The question for this part of the work was at what biaxial strain in the (001) plane the density of Ge2N2O (Cmc2_1) comes to 4.362 g/cm³, within 0.010 g/cm³. We answered it with LDA calculations in VASP 6.6.1. The calculations could only be carried out at 0, +1, +2 and +3 %, so the answer has to be read from these settings.

We began at 0 % and obtained 4.519 g/cm³.

The value obtained so far was too high, and since stretching a crystal usually lowers its density, the search moved to +2 %, which gave 4.364 g/cm³.

The result matches the target of 4.362 g/cm³ within the tolerance, and with two runs made the search was finished.